## A target mean nearest-neighbour distance among crystals that contain vanadium

The question is which of 12 crystals that contain vanadium reaches a mean nearest-neighbour distance of 2.0978 Å, to within 0.0200 Å. Each candidate is calculated separately with PBE, using the unnamed plane-wave code.

The table below lists the mean atomic mass of each candidate, which is already known.

| candidate | structure | mean atomic mass (u) |
|---|---|---|
| Ba3V2O7 | I4/mmm | 52 |
| LaGdV2O8 | I-4m2 | 44 |
| VSn11O24 | Pmm2 | 48 |
| GdErV2O8 | I-4m2 | 46 |
| Zr2Hf2NbVN6 | P3m1 | 64 |
| TaVC2 | Pmm2 | 64 |
| CsVAs2Te7 | C2 | 112 |
| Ta2NbVO10 | Amm2 | 48 |
| V2MnCoP2 | R3m | 46 |
| VH | rock salt | 26 |
| GdYV2O8 | I-4m2 | 40 |
| VPbO3 | cubic perovskite | 61 |

Earlier results for crystals that contain vanadium show that those with a higher mean atomic mass mostly have a larger mean nearest-neighbour distance. This rule guides the choice of the next candidate.

First, TaVC2 is calculated. The result is a mean nearest-neighbour distance of 2.1808 Å.

The result is above the target. The next choice is a crystal with a lower mean atomic mass: VPbO3, at 61 u. It gives 2.1092 Å.

This matches the target of 2.0978 Å within the tolerance, so this crystal is the one we are looking for.